The aim is to find the strain along [001] under uniaxial stress at which TaNbN2 (Imm2) has a volume per atom of 11.06 Å³, to within 0.01 Å³. Each run uses MACE-MPA-0 in MACE. Only the settings 0, +1, +2 and +3 % can be computed.

Starting at 0 %, the calculation returns 10.92 Å³. So far the result is too low. It is known that stretching a crystal usually gives it more volume. The search therefore moves to +1 %, which gives 10.97 Å³. A straight line through the last two runs reaches the target at about +2.8 %. The nearest available setting is +3 %, which gives 11.06 Å³. The target was 11.06 Å³. This result is within the tolerance, so no further run is needed.